Crystals of three elements screened for a target minimum direct gap

Which of 11 crystals of three elements has a minimum direct gap of 1.10 eV, within 0.08 eV? The minimum direct gap is calculated with PBEsol in CP2K 2026.2, one candidate at a time. The calculations used structures previously relaxed with r2SCAN+D3(BJ). The mean atomic mass, already known, is listed for each candidate:

| candidate | structure | mean atomic mass (u) |
|---|---|---|
| TeCO | R3m | 52 |
| TeH3C4 | P2_1/c | 22 |
| MgGeO3 | P4mm | 29 |
| H3SeC4 | P2_1/c | 16 |
| PtSnS4 | P3m1 | 74 |
| SeCO | R3m | 36 |
| MgTiO3 | P4mm | 24 |
| HfPt2S6 | P-31m | 85 |
| W4Te3Se5 | Cm | 126 |
| NbPS4 | Cm | 42 |
| W4Se5S3 | Cm | 102 |

Among crystals of three elements, earlier results indicate that a higher mean atomic mass mostly goes with a smaller minimum direct gap. The choice of candidates was guided by this.

First run, SeCO: minimum direct gap 4.08 eV.

Since the result is too high, W4Te3Se5 follows, its mean atomic mass being higher at 126 u. It gives 1.04 eV.

With this result the search ends, since this crystal is the one being looked for.